Goal for Zr3O2 (R-3c): find the thickness of a film with (10-11) faces that gives a density of states near the Fermi level of 0.55 states/eV per atom, to within 0.01 states/eV per atom. Runs are done in VASP 6.6.1 at the MS-PBEl level. Before these calculations, all structures had been relaxed using r2SCAN. Calculations are limited to 6.9, 9.2, 11.5 and 13.8 Å.

At 6.9 Å the result is 0.68 states/eV per atom. First run used the outermost setting, and the value was too high. That leaves settings on one side only. Next: 9.2 Å, which gives 0.55 states/eV per atom. Result accepted: 9.2 Å gives 0.55 states/eV per atom, close enough to 0.55 states/eV per atom, after two runs.